**Setting biaxial strain in the (001) plane so that TiTaSi4 (Amm2) has the wanted volume per atom**

This search concerns TiTaSi4 (Amm2): which biaxial strain in the (001) plane gives a volume per atom of 14.139 Å³, within 0.020 Å³? Each run is a PBEsol calculation in VASP. We can only run the calculations at -0.75, 0, +0.75 and +1.5 %.

At 0 %, the first result is 14.255 Å³.

So far the result is too high. We know that stretching a crystal usually gives it more volume, so the next run uses -0.75 %. It gives 14.141 Å³.

That is within the tolerance, and the search ends after two runs.